Using CP2K with PBE, a series of runs for TiPt6Si2 (P-6) was made to locate the biaxial strain in the (0001) plane that gives a density of 15.41 g/cm³ to within 0.01 g/cm³. At -3, -2, -1 and 0 %, and at no other setting, runs could be performed.

Starting at 0 %, the calculation yields 15.36 g/cm³. It is known that stretching a crystal usually lowers its density. With the current value too low, -1 % is chosen next and yields 15.41 g/cm³. The result meets the target of 15.41 g/cm³ within the tolerance, which ends the search.